Here we search among crystals. There are 9 single layers that contain chlorine to choose from. We want a minimum direct gap of 1.80 eV (within 0.20 eV). Each calculation uses CP2K 2026.2 with LDA and covers one candidate.

Before we start, here is the mean nearest-neighbour distance of each candidate, taken from earlier calculations.

| candidate | mean nearest-neighbour distance (Å) |
|---|---|
| MgCl2 | 2.4994 |
| AsTeCl | 2.6990 |
| BiSbCl6 | 2.6604 |
| Mg2ZnCl6 | 2.4457 |
| Bi2PICl2 | 2.7214 |
| AlClO | 1.9907 |
| YTeCl | 2.8319 |
| BiTeCl | 2.9334 |
| SbTeCl | 2.8736 |

Among single layers that contain chlorine, a larger mean nearest-neighbour distance mostly goes with a smaller minimum direct gap. This guides our choice.

Our first calculation is for MgCl2. It gives 5.90 eV. Too high, so the next pick has a larger mean nearest-neighbour distance. That is BiTeCl, at 2.9334 Å, and it comes out at 1.88 eV. We have found the crystal we were looking for. The search is over.